Matching a wanted formation energy across crystals that contain tin

Which of 12 crystals that contain tin has a formation energy of 0.2049 eV/atom, within 0.0200 eV/atom? We calculate the formation energy for one candidate at a time, with PET-OMAD-S in UPET. The table below shows the mean nearest-neighbour distance for each candidate, taken from earlier calculations.

\begin{tabular}{lrr}
\hline
candidate & structure & mean nearest-neighbour distance (Å) \\
\hline
SiGe10Sn4C & Pm & 2.4029 \\
Si10GeSn4C & Pm & 2.3102 \\
Na3Sn & I4/mmm & 3.3817 \\
Zn3AlPt3Sn & Amm2 & 2.5889 \\
CuAg3Au2Sn6 & R-3 & 2.7205 \\
AgAu2Sn & P-6m2 & 2.7487 \\
Si12SnC3 & I-4m2 & 2.0864 \\
Ge4SnTe2Se3 & R3m & 2.7758 \\
TiSn & NiAs type & 2.7790 \\
SnSe & zinc blende & 2.8767 \\
CdSnAsP & R3m & 2.5612 \\
Si5Ge6Sn & Pmm2 & 2.4141 \\
\hline
\end{tabular}

For crystals that contain tin, earlier results link the two properties: when the mean nearest-neighbour distance is larger, the formation energy is mostly lower. We choose candidates with this in mind.

1. Candidate one is Si12SnC3. The calculation gives 0.2913 eV/atom.
2. The result lies above the target. The next candidate needs a larger mean nearest-neighbour distance. We take Si10GeSn4C (2.3102 Å) and get 0.1975 eV/atom.

This crystal meets the target. No further calculation is needed.